# Candidate search for a given density among crystals of space group P2_1/m that contain nitrogen

Among 8 crystals of space group P2_1/m that contain nitrogen, one with a density of 4.23 g/cm³ ± 0.20 g/cm³ is sought. Each candidate is calculated in turn, using SevenNet-0 in SevenNet. The table lists the mean atomic mass of each candidate, known beforehand.

```
candidate  mean atomic mass (u)
ZrHfCN                     73.9
Sc3AlN4                    27.2
TaWMo2N2                   97.5
Ge2SiN4                    32.8
Zr2TiN3                    45.4
LaCN2Cl                    42.9
Si2GeN4                    26.4
LaCBrN2                    51.8
```

Among crystals of space group P2_1/m that contain nitrogen, a higher mean atomic mass mostly goes with a higher density, according to earlier results. The search uses this. Starting with ZrHfCN, the calculation gives 9.86 g/cm³. A candidate with a lower mean atomic mass should bring the value down. The next one is Sc3AlN4, whose mean atomic mass is 27.2 u, and it gives 4.21 g/cm³. This crystal matches the target of 4.23 g/cm³. The search ends after two runs.